**Search over thickness of a film with (001) faces for the minimum direct gap of NaCl (rock salt)**

For NaCl (rock salt), the thickness of a film with (001) faces giving a minimum direct gap of 5.151 eV, within 0.004 eV, was sought. The runs used PBEsol in FLEUR MaX-R8.1. All crystals were taken in structures that had already been relaxed with r2SCAN. Runs were available for 5.6, 8.4, 11.2 and 14 Å, and only for these.

At 14 Å, the starting point, the result was 5.069 eV.

Next came 8.4 Å, which gave 5.091 eV. It was chosen because the first run, made at an extreme setting, had given a value that was too low, leaving settings on one side only.

A further step in the same direction, to 5.6 Å, gave 5.149 eV.

This lay close enough to 5.151 eV, and the search was ended after three runs.